At which share of Na replaced by Li does Na2CO3 (P6_3/mmc) have a lattice parameter a of 4.8852 Å? A deviation of up to 0.0200 Å is accepted. The search uses r2SCAN calculations run in the unnamed code. Only the settings 0, 25, 50, 75 and 100 % are available for runs.

The first setting is 50 %. It yields 5.0788 Å. This is above the target. A second point is needed to see the trend. It is taken at 25 % and gives 5.1527 Å. Turning around, the next run is at 75 %. The result is 4.9693 Å. By a straight line through the last two points, the target lies near 98 %. 100 % is the nearest setting available. It yields 4.8882 Å. The condition is fulfilled. No further runs are needed.